At which pressure does the lattice parameter c of ZnCd2SeS2 (P3m1) come to 9.96 Å, within 0.01 Å? We answer this with PBEsol calculations in GPAW. Only the following settings can be computed: 0, 1.5, 3, 4.5 and 6 GPa.

The first run is at 0 GPa. It gives 10.07 Å. The value so far is too high. We know that pressure usually shortens the lattice parameters. The next setting is therefore 1.5 GPa. It gives 10.01 Å.

The linear estimate from the last two runs is about 2.7 GPa. We run the nearest setting, 3 GPa. The result is 9.96 Å. That lies within the tolerance. The search took three runs.

All runs from the steps above are collected below in the order in which they were made.

| pressure (GPa) | c (Å) |
|---|---|
| 0 | 10.07 |
| 1.5 | 10.01 |
| 3 | 9.96 |